At which biaxial strain in the (001) plane does the mean nearest-neighbour distance of TaNbCN (Pm) reach 2.2296 Å, within 0.0020 Å? Calculations with PW91 in SIESTA answer this. Only the settings -1, 0, +1 and +2 % are available for a run, and the search stays within them.

At +2 %, the first calculation yields 2.2643 Å. So far the value is too high. We know that stretching a crystal usually moves its atoms apart. This points to 0 % as the next setting, and it yields 2.2415 Å. From a straight line through the last two points, the target lies at about -1.0 %. The nearest setting, -1 %, gives 2.2291 Å. This lies within the tolerance, so the search stops after three runs.